# Search over strain along [0001] under uniaxial stress for a target maximum zone-centre phonon frequency without LO shift in TiSiC2 (R3m)

To find the strain along [0001] under uniaxial stress at which the maximum zone-centre phonon frequency without LO shift of TiSiC2 (R3m) comes to 716.2 cm⁻¹ within 2.0 cm⁻¹, we ran PBE calculations in VASP. Only the settings -2, -1, 0, +1 and +2 % were available for the runs.

The first run, at 0 %, gave 739.0 cm⁻¹. Too high. With only one point the direction was unclear, so we ran a second calculation at +2 %, which gave 715.3 cm⁻¹. This was within the tolerance, so the search ended after two runs.